Calculations (PBE, VASP) are used to find at which strain along [0001] under uniaxial stress the volume per atom of Sn3Te2S (P-3m1) equals 30.14 Å³, to within 0.02 Å³. The available settings are limited to -2, -1, 0, +1 and +2 %.

A first run at 0 % gives 30.02 Å³. Result so far: too low. It is known that stretching a crystal usually gives it more volume. Accordingly, +1 % was run next and gave 30.13 Å³. This falls within the tolerance, so no further settings were tried.